We have 12 crystals of four elements, and we want to find one with a formation energy of -2.464 eV/atom, within 0.100 eV/atom. The formation energy is calculated with HSE06 in VASP, one candidate at a time.

Before we begin, it helps to look at the volume per atom of each candidate. The values come from earlier calculations and are shown below.

| candidate | volume per atom (Å³) |
|---|---|
| Ba2ScTaO6 (Fm-3m) | 13.922 |
| Cs2Pb2I3Br3 (Pmc2_1) | 43.969 |
| LaYSi2O7 (C2/m) | 13.720 |
| LaScAu2O4 (C2/m) | 16.540 |
| Mg2AlCuSe4 (I-42m) | 23.998 |
| RhIr3Sb4Se4 (R3) | 19.724 |
| Ga4Ge2SeS (I-4) | 23.168 |
| ZnHg2PbS4 (R3m) | 26.417 |
| La2ScAlO6 (R-3) | 12.012 |
| AlCd2CuTe4 (I-42m) | 31.436 |
| Ba2LaTaO6 (C2/m) | 16.075 |
| Mg2GaAgS4 (I-42m) | 22.168 |

When we choose among the candidates, a pattern from earlier results helps. In crystals of four elements, those with a larger volume per atom mostly also have a higher formation energy.

The first candidate is Mg2AlCuSe4. Its formation energy comes out as -1.108 eV/atom. The result is above the target. Moving to a smaller volume per atom leads to LaYSi2O7, whose volume per atom is 13.720 Å³. The calculation gives -3.408 eV/atom. From a straight line through the two most recent results, we aim for a volume per atom of about 17.938 Å³. The nearest candidate left is LaScAu2O4, at 16.540 Å³, and the calculation gives -2.282 eV/atom. A linear estimate from the last two results suggests a volume per atom of about 16.084 Å³. Among the crystals still left, Ba2LaTaO6 is nearest, at 16.075 Å³. Its result is -3.244 eV/atom. Here the search stops without a result. If we follow the rule that guided it and look at the values gathered so far, the volume per atom we are after should be between 16.075 Å³ and 16.540 Å³. No untried candidate sits inside those bounds. Of all the crystals we computed in four runs, LaScAu2O4 came closest, with a value of -2.282 eV/atom.